Adjustment of thickness of a film with (11-20) faces to reach a target mean nearest-neighbour distance in ZnSiN2 (R3m)

Calculations with PET-OMAD-S+D3(BJ) in UPET 0.3.1 are used to find the thickness of a film with (11-20) faces at which the mean nearest-neighbour distance of ZnSiN2 (R3m) comes to 1.7443 Å, to within 0.0008 Å. Calculations are available only at 4.6, 6.1, 7.6 and 9.2 Å.

At 4.6 Å, the starting point, the calculation gives 1.7390 Å.
A value that is too low at the very edge of the range leaves only one direction open. Accordingly, 6.1 Å is tried next, with a result of 1.7446 Å.
This is within the tolerance of the target, and the search ends here.